We search for the biaxial strain in the (001) plane that sets the minimum direct gap of LiAlO2 (P4_12_12) to 5.353 eV within 0.006 eV. Each run uses r2SCAN in VASP 6.6.1. The crystal structures were relaxed beforehand with PBEsol. Calculations are available only at -0.5, 0, +0.5 and +1 %.

The first run, at 0 %, gives 5.430 eV. This is above the target. We probe a second setting, −0.5 %, to find the trend. The result is 5.466 eV. Fitting a straight line to the last two points gives roughly +1.07 %. The nearest setting we can use is +1 %. It returns 5.354 eV. This is within the tolerance, so no further run is needed.